We want the mean nearest-neighbour distance of Ti (hcp) at 2.8407 Å, within 0.0009 Å, and need the biaxial strain in the (0001) plane that gets us there. Method: WC, program: SIESTA 5.4.2. The available settings are limited to -1.6, -0.8, 0, +0.8 and +1.6 %, and the answer must be sought among these.

Starting point 0 %, result 2.8449 Å.

That is too high, and one run doesn't show which way to go, so we tried -1.6 % next. It gives 2.8552 Å.

The linear estimate says about +0.65 %. We ran the nearest available setting, +0.8 %, and got 2.8406 Å.

That matches 2.8407 Å within the tolerance. Search finished.